The aim was to find, among 11 point defects in crystals that contain zinc, a crystal with a defect formation energy of −0.9 eV within 0.1 eV. Calculations used PET-OMAD-S+D3(BJ) in UPET, one candidate after another.

Earlier calculations provide the outward shift of the neighbours for all candidates. The table lists them.

```
candidate   crystal structure                                                                                          defect  mean outward shift of neighbours (Å)
ZnCd3HgSe5                 Cm                                                      Se vacancy (site 6 of 6), cell of 39 atoms                                −0.494
Zn5Te2S3                   C2                                                      Zn vacancy (site 3 of 3), cell of 39 atoms                                −0.243
Zn2CdSe3               P6_3mc                                                      Zn vacancy (site 1 of 2), cell of 47 atoms                                −0.185
ZnCdSeS                  P3m1                      S-on-Se antisite, +1% biaxial strain in the (0001) plane, cell of 36 atoms                                −0.089
Zn3CdSe2S2                 Cm  S vacancy (next to 3 Cd and 1 Zn), +2.4% biaxial strain in the (11-20) plane, cell of 31 atoms                                −0.243
MgZnHgTe3                P3m1                                                             Mg-on-Zn antisite, cell of 24 atoms                                 0.098
Zn3Te2S                  P3m1                                                      Te vacancy (site 3 of 4), cell of 35 atoms                                −0.510
Zn4TeSe2S                  Pm                                               Te-on-Se antisite (site 1 of 2), cell of 32 atoms                                 0.131
Zn2SeS                   P3m1                                             Zn vacancy (next to 1 S and 3 Se), cell of 35 atoms                                −0.210
Zn3SeS2                    Cm                   S-on-Se antisite, +1.2% biaxial strain in the (11-20) plane, cell of 24 atoms                                −0.079
HgZnTe2                   R3m                                                             Te-on-Zn antisite, cell of 28 atoms                                 0.225
```

The choice of candidates followed a trend from earlier results for point defects in crystals that contain zinc. In these, the defect formation energy mostly falls as the outward shift of the neighbours rises.

The first calculation, for the Te vacancy in Zn3Te2S, gives 2.7 eV.

The result exceeds the target. The Mg-on-Zn antisite in MgZnHgTe3, with its larger outward shift of the neighbours of 0.098 Å, gives −0.9 eV.

It is therefore the crystal we were looking for. The search took two runs.